The strain along [0001] under uniaxial stress at which Lu2O3 (P-3m1) has a band gap of 4.157 eV (tolerance 0.005 eV) is determined from a series of PBE calculations with Quantum ESPRESSO. Calculations are available only at -0.8, 0, +0.8 and +1.6 %.

Run 1: 0 %, result 4.122 eV. The result lies below the target. To find out which way the value moves, a run at +1.6 % is made, giving 4.060 eV.

By a linear estimate from the two latest runs, the target lies at about -0.90 %. The run is made at -0.8 %, the nearest possible setting, and gives 4.156 eV. This is within the tolerance of the target, and the search ends.

Complete list of runs, in order of execution:

```json
[
  {"strain (%)": 0, "band gap (eV)": 4.122},
  {"strain (%)": 1.6, "band gap (eV)": 4.060},
  {"strain (%)": -0.8, "band gap (eV)": 4.156}
]
```